**Tuning the band gap of La2TiFeS6 (Fm-3m): a search over pressure**

To find the pressure giving La2TiFeS6 (Fm-3m) a band gap of 0.179 eV (tolerance 0.004 eV), a series of r2SCAN calculations was carried out in the unnamed plane-wave code. Runs can be carried out at 0, 1.5, 3, 4.5 and 6 GPa, and nowhere in between.

Starting at 0 GPa, the result is 0.238 eV. With the first result too high at an end of the range, only one side of the settings was left to try. Setting 1.5 GPa came next and yielded 0.217 eV.

A linear estimate from the last two runs puts the target at roughly 4.2 GPa. The closest setting available is 4.5 GPa, and it gives 0.177 eV. That is close enough to the target of 0.179 eV, and the search stops after three runs.